**Finding a chosen mean nearest-neighbour distance among crystals of four elements**

Target: a mean nearest-neighbour distance of 2.2895 Å, within 0.0300 Å, for one of 15 crystals of four elements. Calculations are done one at a time with SevenNet-l3i5 in SevenNet. Listed below is the mean atomic mass of every candidate, known in advance.

| candidate | mean atomic mass (u) |
|---|---|
| LuYSi2O7 (C2/c) | 39.28 |
| Al2GaInSb4 (R3m) | 90.69 |
| Ta2Mo2CN (I-4m2) | 96.64 |
| Al2In2As3P (Fmm2) | 67.42 |
| YAl2GaN4 (P2/m) | 33.58 |
| Mg2GaInO5 (P6_3/mmc) | 34.79 |
| BaZr2SnO6 (P4/mmm) | 53.45 |
| Sr2TiPbO6 (P4mm) | 52.63 |
| Sc3Hf2N3O4 (Immm) | 49.82 |
| Nd2AlGaO6 (R-3) | 48.12 |
| Cu6AsPO8 (P23) | 38.45 |
| La2VCrO6 (P4/mmm) | 47.68 |
| TiNbCo8W2 (P3m1) | 81.66 |
| Ba2SrZr3O9 (Amm2) | 52.00 |
| NaYSi2O6 (P4/mmm) | 26.41 |

Guide for the choice: in earlier results for crystals of four elements, mean atomic mass and mean nearest-neighbour distance mostly rise together. First candidate: LuYSi2O7, with a mean nearest-neighbour distance of 1.7493 Å. The result lies below the target. The next candidate therefore has a higher mean atomic mass: TiNbCo8W2, at 81.66 u, which gives 2.4521 Å. A straight line through the last two results puts the target at a mean atomic mass of about 71.85 u. Nearest among those left is Al2In2As3P (67.42 u), which gives 2.4876 Å. For Al2In2As3P the value went the wrong way. The mean atomic mass alone does not decide the outcome. Since the value is too high, a crystal with a lower mean atomic mass is chosen next. This is Ba2SrZr3O9, with 52.00 u, and it gives 2.2494 Å. Linear estimate: target at a mean atomic mass near 54.60 u. Of the remaining candidates, BaZr2SnO6 at 53.45 u comes closest. Result: 2.2815 Å. This crystal fits the target, and the search ends after five runs.